Our goal is a maximum atomic spin moment of 3.77 μB, within 0.10 μB, among 15 crystals that contain manganese. We run optB86b-vdW in VASP on one candidate at a time.

We start from the mean nearest-neighbour distance of each candidate, which earlier calculations provide. The table shows the values.

\begin{tabular}{lrr}
\hline
candidate & structure & mean nearest-neighbour distance (Å) \\
\hline
MnNi4Ge3 & Im-3m & 2.5188 \\
MnFe & CsCl type & 2.4147 \\
Mn3CdTe4 & P-3m1 & 2.8775 \\
MnNi2Si & Heusler & 2.4495 \\
MnAl & CsCl type & 2.5347 \\
MnFeNi2Ge2 & P-6m2 & 2.4103 \\
MnCo & CsCl type & 2.4473 \\
Mn3SnC & Pm-3m & 2.0957 \\
MnGaPt & P6\_3/mmc & 2.5598 \\
MnPd & P4/mmm & 2.6871 \\
MnAu2 & I4/mmm & 2.7557 \\
MnNiGe & P6\_3/mmc & 2.4317 \\
Mn3Pt & Cu3Au type & 2.5558 \\
MnPdSb & half-Heusler & 2.6711 \\
Mn3Al & I4/mmm & 2.5408 \\
\hline
\end{tabular}

We can use a trend from earlier results here. For crystals that contain manganese, those with a larger mean nearest-neighbour distance mostly also have a larger maximum atomic spin moment. Our first candidate, MnPd, gives a maximum atomic spin moment of 3.65 μB. That is too low, so we move to a crystal with a larger mean nearest-neighbour distance: MnAu2, at 2.7557 Å. It gives 3.79 μB. With this result, the crystal we were after has been found.